The aim was to identify, among 10 crystals of three elements, a crystal whose mean nearest-neighbour distance equals 2.5978 Å to within 0.0200 Å. Calculations at the PBEsol level were run with VASP for one candidate at a time.

The mean atomic mass, already known for each candidate, is listed in the following table.

| candidate | mean atomic mass (u) |
|---|---|
| YAgF4 (R-3m) | 45 |
| Hf2MoSi6 (I4/mmm) | 69 |
| Hf2Sb2O7 (Fd-3m) | 65 |
| Zn2SO (P4/mmm) | 45 |
| NiRuGe (P6_3/mmc) | 77 |
| In2CdTe4 (I-4) | 122 |
| MgZn3O4 (P4/mmm) | 36 |
| LaOF (R-3m) | 58 |
| MgIr2Ge (Heusler) | 120 |
| SrZnO2 (Pnma) | 46 |

In earlier results for crystals of three elements, candidates with a higher mean atomic mass mostly showed a larger mean nearest-neighbour distance as well. The search is directed accordingly.

YAgF4 was calculated first, yielding a mean nearest-neighbour distance of 2.2646 Å.

The value falls short of the target. Accordingly, NiRuGe, whose mean atomic mass is higher at 77 u, was calculated next and yielded 2.4513 Å.

Since the last result was too low, a candidate with a higher mean atomic mass was taken. For MgIr2Ge (120 u), 2.6333 Å was obtained.

The search was stopped after three runs. As follows from the results collected and the rule applied, the wanted crystal should have a mean atomic mass between 77 u and 120 u. No candidate in this interval remains to be tried. Of the values obtained, 2.6333 Å for MgIr2Ge came closest to 2.5978 Å.